Sought is a crystal among 11 sheets that contain bismuth whose electron affinity is 4.47 eV (within 0.03 eV). Candidates are calculated one after the other with PBEsol, using the unnamed code. The mean nearest-neighbour distance of each candidate, known from earlier calculations, is listed in the table below.

```
candidate     mean nearest-neighbour distance (Å)
BiSbTe2Se                                  2.9679
SnBi2Te4                                   3.0795
Bi5SbTe2Se7                                2.8847
Bi4Sb2Te3S6                                2.7786
Ge3BiSb5Te12                               2.9624
BiBrO                                      2.6006
Bi2Sb4Se9                                  2.8248
Pb3BiSb5Te12                               3.0639
BiSbTe3                                    3.0349
Sn3BiSb5Te12                               3.0393
Pb3Bi5SbTe12                               3.0920
```

Among sheets that contain bismuth, a larger mean nearest-neighbour distance has mostly been found together with a smaller electron affinity in earlier results. The choice of the next candidate was guided by this. For Bi4Sb2Te3S6, the first candidate, an electron affinity of 4.89 eV is calculated. The value lies above the target, and a candidate with a larger mean nearest-neighbour distance is taken: BiSbTe2Se (2.9679 Å), which gives 4.46 eV. This crystal matches the target of 4.47 eV within the tolerance and is taken as the result of the search.